# Searching among crystals of space group Imm2 for a crystal with a chosen mean nearest-neighbour distance

This search looks among 12 crystals of space group Imm2 for a mean nearest-neighbour distance of 1.95 Å within 0.03 Å. Each candidate is calculated in turn with PBEsol in VASP 6.6.1. Known values of mean atomic mass for the candidates are collected below.

```
candidate,mean atomic mass (u)
GaAsTeS2,67.3
CaZrAl2O6,28.1
Ni3Pt,92.8
Zn4CuO5,40.5
Sr2RuS2O2,53.2
LaSc3Se6,74.8
HfTiWN3,75.4
Ta2W2Si7Ge,83.2
Zn5TeSe3S,72.3
Mg7Se6S,48.3
HfTiNb2Si8,53.1
CdHg2S3,101.6
```

In earlier results for crystals of space group Imm2, mean atomic mass and mean nearest-neighbour distance mostly rise together: a higher mean atomic mass goes with a larger mean nearest-neighbour distance. This guides the choice.

1. Starting with HfTiNb2Si8, the calculation gives 2.51 Å.
2. Since the result is above the target, CaZrAl2O6 is chosen next for its lower mean atomic mass of 28.1 u. Its result is 1.94 Å.

With this result the crystal that was looked for has been found.